Screening crystals of space group Pmmn for a target maximum zone-centre phonon frequency without LO shift

The task is to find, among 10 crystals of space group Pmmn, a crystal whose maximum zone-centre phonon frequency without LO shift is 3765.8 cm⁻¹, with a tolerance of 30.0 cm⁻¹. Each candidate is calculated in turn using PBE+D3(BJ) in VASP. Previous calculations provide the volume per atom of each candidate, and the table below gathers them together.

```json
[
  {"candidate": "HfBrN", "volume per atom (Å³)": 20.96},
  {"candidate": "V2O5", "volume per atom (Å³)": 12.86},
  {"candidate": "TiBrN", "volume per atom (Å³)": 18.10},
  {"candidate": "ZrBrN", "volume per atom (Å³)": 21.38},
  {"candidate": "TiPBr", "volume per atom (Å³)": 21.37},
  {"candidate": "AlHO2", "volume per atom (Å³)": 8.05},
  {"candidate": "AlClO", "volume per atom (Å³)": 14.93},
  {"candidate": "ZrNCl", "volume per atom (Å³)": 19.55},
  {"candidate": "AlIO", "volume per atom (Å³)": 19.05},
  {"candidate": "WMoSe4", "volume per atom (Å³)": 19.81}
]
```

For crystals of space group Pmmn, previous results indicate that the maximum zone-centre phonon frequency without LO shift is mostly lower where the volume per atom is larger. The search makes use of this when choosing the next crystal.

The search begins with HfBrN, for which the calculation gives 678.6 cm⁻¹. That is too low, so the next candidate is a crystal with a smaller volume per atom: AlHO2, whose volume per atom is 8.05 Å³. It gives 3752.3 cm⁻¹. This crystal meets the requirement, and the search is complete.